This search goes through 9 crystals of four elements to find one with a mean nearest-neighbour distance of 2.3786 Å within 0.0300 Å. The calculations use PET-OMat-S+D3(BJ) in UPET 0.3.1, one crystal at a time. Each candidate's mean atomic mass, which is known beforehand, is given below.

```
candidate    structure  mean atomic mass (u)
CsRbPb2Br6      P4/mmm                   111
ScAlIn2N4          R3m                    45
AuAsP2Se7           C2                    81
Sr2ZrTiO6        Fm-3m                    41
Al2In4SbAs5         Cm                    84
HfTiGe2O8         Pmm2                    42
ZnCu2GeSe4         I-4                    73
AlGa2In2P5       I-4m2                    55
Cs6ZnSnSe6          Cm                   104
```

Earlier results for crystals of four elements show that those with a higher mean atomic mass mostly have a larger mean nearest-neighbour distance. This guides the choice of the next candidate.

We start with CsRbPb2Br6, which gives 3.1949 Å. The result lies above the target. We therefore move to a lower mean atomic mass and calculate AlGa2In2P5 (55 u), which yields 2.4052 Å. It matches the target of 2.3786 Å within the tolerance, and the search stops after two runs.